For BiSbTe3 (single layer), the biaxial strain in its plane is sought at which the maximum zone-centre phonon frequency without LO shift equals 167.6 cm⁻¹ to within 0.7 cm⁻¹. The maximum zone-centre phonon frequency without LO shift is calculated with PBEsol using VASP 6.6.1. No settings other than 0, +0.8, +1.6 and +3.2 % could be computed in this series.

At 0 %, the result was 170.7 cm⁻¹. Because the first run was made at the extreme setting and its result was too high, the search can proceed in one direction only. The run at +1.6 % followed and gave 163.9 cm⁻¹.

A straight line through the last two runs reaches the target at about +0.73 %. The nearest available setting, +0.8 %, gave 167.4 cm⁻¹. This result falls within the accepted tolerance around the target of 167.6 cm⁻¹. No further setting was tested.